A wanted mean nearest-neighbour distance for Nb2AsP (Cm), reached by changing the strain along [100] under uniaxial stress

Search over strain along [100] under uniaxial stress for Nb2AsP (Cm). Target mean nearest-neighbour distance: 2.5514 Å within 0.0007 Å. Each run is a PBE calculation in VASP. The available settings are -2, -1, 0, +1 and +2 %. No others can be run.

Starting point: 0 %. Result: 2.5607 Å.

The value so far is too high. It is known that stretching a crystal usually moves its atoms apart. So the next setting is −2 %. It gives 2.5513 Å.

This is within the tolerance. The search ends here.